The question is which strain along [0001] under uniaxial stress brings the density of InSe (R3m) to 5.78 g/cm³, within 0.01 g/cm³. It is answered with LDA in CP2K 2026.2. The data set covers -3, -2, -1 and 0 % and no other settings.

The search begins at 0 %, with a result of 5.70 g/cm³. Because stretching a crystal usually lowers its density, a value that is too low calls for a move to −1 %. The run with −1 % gives 5.74 g/cm³. A straight line through the last two runs reaches the target at about −2.0 %. The nearest available setting is −2 %. It gives 5.78 g/cm³. The run at −2 % gives 5.78 g/cm³ and meets the target of 5.78 g/cm³. It took three runs in all.